The target is a maximum zone-centre phonon frequency without LO shift of 353 cm⁻¹, within 10 cm⁻¹. There are 11 crystals that contain tellurium to choose from. Candidates are calculated one by one, using SCAN in VASP 6.6.1.

The mean atomic mass is already available for all candidates. The table gives it.

```
candidate     structure  mean atomic mass (u)
CdTe           wurtzite                120.00
MgTe        zinc blende                 75.95
Sn2TeS           P4/mmm                 99.27
CdTe        zinc blende                120.00
ZnTe        zinc blende                 96.49
GeSn2Te2Se        P-3m1                107.37
BiTe          rock salt                168.29
BeTe        zinc blende                 68.31
MgCdTeS            P3m1                 74.09
Al2PbTe4           I422                110.22
HgTe        zinc blende                164.09
```

For crystals that contain tellurium, earlier results link two properties. When the mean atomic mass is higher, the maximum zone-centre phonon frequency without LO shift is mostly lower. The search follows this trend.

The first candidate is HgTe. Its maximum zone-centre phonon frequency without LO shift comes out at 92 cm⁻¹.

The value falls short. So the search moves to a lower mean atomic mass. Next is ZnTe, with 96.49 u. It yields 183 cm⁻¹.

This lies below the target. A lower mean atomic mass should help. BeTe is taken next, with a mean atomic mass of 68.31 u. The result is 468 cm⁻¹.

A linear estimate from the last two results gives a mean atomic mass of about 79.68 u. MgTe is nearest among those left. Its mean atomic mass is 75.95 u, and it gives 241 cm⁻¹.

A linear estimate points to a mean atomic mass of roughly 72.18 u. Of the remaining crystals, MgCdTeS is closest, with 74.09 u. The calculation gives 360 cm⁻¹.

This crystal meets the target of 353 cm⁻¹. The search is complete.